My goal was to find, among 10 crystals of space group P-1, one whose band gap comes to 5.22 eV within 0.10 eV. I ran LDA calculations in GPAW for one candidate at a time. For guidance I used the known mean atomic mass of each candidate, given in this table.

| candidate | mean atomic mass (u) |
|---|---|
| Al5Cu2 | 37 |
| CsZnBAs2O8 | 37 |
| Pb2SeS | 131 |
| HfSiGeSnO8 | 44 |
| CsZnBP2O8 | 31 |
| AgSnF6 | 43 |
| HfGe2SnO8 | 48 |
| HfGeSn2O8 | 51 |
| Si5Pb | 58 |
| GaSiGe2 | 61 |

Earlier results for crystals of space group P-1 show that those with a higher mean atomic mass mostly have a smaller band gap, so I used that to guide my choice.

The first crystal I calculated was Al5Cu2, which gave 0.00 eV. Too low. Next I took CsZnBP2O8, whose mean atomic mass is lower (31 u), and got 5.19 eV. So this one fits, and I did not need to look further.